Search among 10 crystals of two elements for an electronic permittivity of 4.49 within 0.10, calculating one candidate at a time with PBE+D3(BJ) in Quantum ESPRESSO 7.5. Relaxation of the structures was done earlier, with PBE.

The band gap of each candidate is known from earlier calculations.

\begin{tabular}{lrr}
\hline
candidate & structure & band gap (eV) \\
\hline
SiC & wurtzite & 2.3 \\
GaN & wurtzite & 1.7 \\
NaBr & rock salt & 4.1 \\
CsBr & CsCl type & 4.2 \\
SiO2 & P6\_222 & 5.6 \\
GaN & zinc blende & 1.6 \\
AlN & wurtzite & 4.1 \\
SiO2 & P3\_221 & 5.7 \\
AlN & zinc blende & 3.3 \\
AlN & NiAs type & 4.8 \\
\hline
\end{tabular}

The choice is guided by earlier results for crystals of two elements: where the band gap is larger, the electronic permittivity is mostly lower. Run 1 is GaN (wurtzite), with electronic permittivity at 5.97. The result is too high, so AlN (zinc blende) follows, its band gap larger at 3.3 eV. Result 4.58. It is within tolerance, so this is the crystal sought.